At which biaxial strain in its plane does the film height of HfTiTe2Se2 (single layer) come to 3.36 Å, within 0.01 Å? PBE calculations in GPAW were used to find out. Only the settings -2, -1, 0, +1 and +2 % were available for runs.

Run one was done at −2 % and gave 3.43 Å.

The initial setting was at one end of the range, and the result was too high. All remaining candidates lay on one side of it. The next run used 0 % and gave 3.36 Å. This was within the tolerance, and the search ended after two runs.